To find which of 14 gallium vacancies in crystals that contain antimony reached a defect formation energy of 1.80 eV, within 0.05 eV, candidates were calculated singly with PET-MAD-S 1.6 in UPET 0.3.1.

The outward shift of the neighbours of the candidates had been calculated before, and the values appear in the table below.

```
candidate     crystal structure                                                                                defect  mean outward shift of neighbours (Å)
GaSb                zinc blende                                                          Ga vacancy, cell of 31 atoms                                  -0.3
Ga3SbAsP                   P3m1                                  Ga vacancy (next to 1 As and 3 Sb), cell of 23 atoms                                  -0.3
Ga4In2Sb3P3                Pmm2                                            Ga vacancy (next to 4 P), cell of 23 atoms                                  -0.3
AlGa3Sb3As                  R3m  Ga vacancy (site 2 of 3), −1.5% biaxial strain in the (0001) plane, cell of 31 atoms                                  -0.3
AlGa2BSb4                   R3m                                            Ga vacancy (site 2 of 2), cell of 31 atoms                                  -0.3
AlGa3InSb5                 Imm2                                            Ga vacancy (site 1 of 3), cell of 29 atoms                                  -0.3
GaInSbAs                    R3m                                                          Ga vacancy, cell of 27 atoms                                  -0.1
Al4Ga4Sb5As3                 Cm                                            Ga vacancy (site 2 of 4), cell of 31 atoms                                  -0.2
Ga2InSb2P                  P3m1                                   Ga vacancy (next to 3 P and 1 Sb), cell of 23 atoms                                  -0.5
AlGa2InSb4                  R3m                                            Ga vacancy (site 2 of 2), cell of 31 atoms                                  -0.3
AlGaIn2Sb4                  R3m                                                          Ga vacancy, cell of 31 atoms                                  -0.3
GaInSb2                     R3m                                                          Ga vacancy, cell of 27 atoms                                  -0.3
AlGa2Sb2As                   Cm                                  Ga vacancy (next to 1 As and 3 Sb), cell of 35 atoms                                  -0.2
Ga5Sb3As2                   R3m                                            Ga vacancy (site 2 of 5), cell of 29 atoms                                  -0.1
```

The choice of candidates drew on a pattern seen earlier in gallium vacancies in crystals that contain antimony: where the outward shift of the neighbours was larger, the defect formation energy was mostly higher as well.

The search began with the Ga vacancy in AlGa2InSb4, which gave 2.44 eV. The value was too high, pointing to a smaller outward shift of the neighbours. The next candidate, the Ga vacancy in Ga2InSb2P with -0.5 Å, gave 1.80 eV. With that result, the search had found its crystal after two runs.